Tuning the minimum direct gap of W2MoO9 (Cmmm) by biaxial strain in the (001) plane

We seek the biaxial strain in the (001) plane for which the minimum direct gap of W2MoO9 (Cmmm) equals 0.71 eV within 0.01 eV. The calculations are done with PBEsol using GPAW. Only the settings 0, +1.2, +2.4 and +3.6 % were available for the runs.

Run one is at 0 %, with a result of 0.96 eV.

Since the first setting lies at one end of the range, a result that is too high leaves only one side open. The search moves to +1.2 %. This run gives 0.88 eV.

A linear estimate from the last two points puts the target near +3.8 %. We run at +3.6 %, the closest setting available. The result is 0.71 eV.

The result is within the tolerance. No further runs are needed.